Search over share of Bi replaced by Sb for a target maximum zone-centre vibration frequency in InBi (P4/nmm)

The objective was a maximum zone-centre vibration frequency of 140.88 cm⁻¹ (tolerance 1.00 cm⁻¹) for InBi (P4/nmm), adjusted through the share of Bi replaced by Sb. Runs were done in the unnamed plane-wave code with HSE06. The calculations could be set up at 0, 25, 50, 75 and 100 % and at no other settings.

A first calculation at 50 % returned 144.50 cm⁻¹.

The first value was above the target. A probe at 25 % was made next and yielded 140.52 cm⁻¹.

This was within the tolerance, and the search ended after two runs.

By interpolating between the runs, 140.88 cm⁻¹ itself corresponded to roughly 27.3 %.